Finding the pressure that gives Ga2AgAu (Heusler) the wanted volume per atom

The question was at which pressure the volume per atom of Ga2AgAu (Heusler) reached 17.8 Å³, within 0.1 Å³. I answered it with calculations using PBE in VASP. Runs were possible at 0, 3, 6 and 12 GPa and at no other settings.

At 0 GPa, the first result was 18.1 Å³. Since pressure lowers the volume per atom and the current value was too high, the next run went to 6 GPa. That run gave 16.9 Å³. The target lay between the results at 0 GPa and 6 GPa, so the next run was at 3 GPa, between the two. It gave 17.4 Å³. No setting hit the target. The results for 0 GPa and 3 GPa, which are neighbours among the available settings, bracketed 17.8 Å³, but neither was within the tolerance. The closest was 0 GPa at 18.1 Å³, and a straight line between the two results reaches the target at about 1.3 GPa.

Below is the full list of runs, in the same order as they were made.

| pressure (GPa) | volume per atom (Å³) |
|---|---|
| 0 | 18.1 |
| 6 | 16.9 |
| 3 | 17.4 |